For ZrNbF6 (Fm-3m), the mean nearest-neighbour distance depends on the biaxial strain in the (001) plane. The aim is a mean nearest-neighbour distance of 2.067 Å, within 0.003 Å. We calculate it with PBEsol in GPAW. The choice of setting is limited. A run can be made at -3, -1.5, 0, +1.5 and +3 % only.

The search starts at 0 %, which gives 2.058 Å.

The current value is too low. We recall that stretching a crystal usually moves its atoms apart. This points to +1.5 % as the next setting, and the calculation gives 2.069 Å. This is within the tolerance. No further run is needed.